Calculations with PBEsol in GPAW were used to find the pressure at which FePd2Pt (Heusler) has a volume per atom of 14.269 Å³, within 0.030 Å³. Only 0, 2, 4, 6 and 8 GPa are available as settings for these runs.

At 0 GPa, the first run gave 14.403 Å³. It is known that pressure lowers the volume per atom. With the current value too high, the search was therefore moved to 4 GPa, where 14.138 Å³ was found. A straight line through the last two results gives about 2.0 GPa for the target. The nearest available setting is 2 GPa, which gave 14.267 Å³. With this result the target of 14.269 Å³ is reached within the tolerance, and the search was ended after three runs.